**Looking through crystals of space group P-6 for a given bulk modulus**

Among 10 crystals of space group P-6, one is sought whose bulk modulus is 47.6 GPa within 3.0 GPa. Calculations with PBE in the unnamed plane-wave code are run on one candidate after another. For reference, the table below gives the mean nearest-neighbour distance of the candidates, taken from earlier calculations.

| candidate | mean nearest-neighbour distance (Å) |
|---|---|
| Hf3Ge3N8 | 1.92 |
| Hf3Sn3N8 | 2.05 |
| Zr3Sn3N8 | 2.06 |
| Ti3Si3N8 | 1.80 |
| Hf3Si3N8 | 1.84 |
| Ge3Sn3N8 | 1.91 |
| Si3Ge3N8 | 1.78 |
| Ti3Sn3N8 | 1.96 |
| La3Mg3GaTl2 | 3.08 |
| Zr3Si3N8 | 1.84 |

Earlier results for crystals of space group P-6 show that those with a larger mean nearest-neighbour distance mostly have a lower bulk modulus. We use this to choose the next candidate.

Candidate one is Ti3Si3N8, which gives 179.5 GPa. Since the result is too high, we turn to Zr3Sn3N8, which has a larger mean nearest-neighbour distance (2.06 Å). It gives 106.0 GPa. The last result sits above the target. Next comes La3Mg3GaTl2, with its larger mean nearest-neighbour distance of 3.08 Å, and it gives 47.2 GPa. That fits the target of 47.6 GPa. The crystal is found after three runs.